Matching a set longitudinal speed of sound among crystals of two elements

Target: a longitudinal speed of sound of 3.9 km/s, within 0.1 km/s, among 12 crystals of two elements. Candidates are run one by one with LDA in the unnamed plane-wave code.

The mean nearest-neighbour distance of each candidate, known from earlier calculations:

| candidate | structure | mean nearest-neighbour distance (Å) |
|---|---|---|
| LiAg7 | Fm-3m | 2.8128 |
| GeSe | rock salt | 2.7583 |
| CdAg | P4/mmm | 2.8518 |
| GeS | rock salt | 2.6471 |
| TiN | rock salt | 2.0858 |
| Si3Ge | P2/m | 2.3453 |
| TaPt3 | Cu3Au type | 2.7771 |
| ThPt3 | Cu3Au type | 2.9371 |
| Mg2Sn | antifluorite | 2.8854 |
| OsO3 | ReO3 type | 1.8515 |
| CoPt7 | Fm-3m | 2.7250 |
| Sc4C3 | R-3m | 2.1594 |

Guide for crystals of two elements, from earlier results: a larger mean nearest-neighbour distance mostly comes with a lower longitudinal speed of sound.

The first candidate is OsO3. Its longitudinal speed of sound comes out at 7.5 km/s.

The result exceeds the target, so the search moves to a larger mean nearest-neighbour distance: GeS (2.6471 Å) yields 5.7 km/s.

Too high. Next comes ThPt3, with a larger mean nearest-neighbour distance of 2.9371 Å, giving 3.9 km/s.

This crystal is the one looked for, found after three runs.